**Adjusting biaxial strain in the (100) plane to reach a set volume per atom for Ba2ZrTiO6 (P4/mmm)**

Question: at which biaxial strain in the (100) plane does the volume per atom of Ba2ZrTiO6 (P4/mmm) reach 13.76 Å³, within 0.01 Å³? Answered by calculations with rigid-ion Morse in LAMMPS 22 Jul 2025. Settings that can be run are limited to -0.5, 0, +0.5 and +1 %.

Run 1, at 0 %, gives 13.85 Å³. The value is too high. Stretching a crystal usually gives it more volume, so the search moves to -0.5 %, which gives 13.76 Å³. The target was 13.76 Å³, and this result is within tolerance. Done.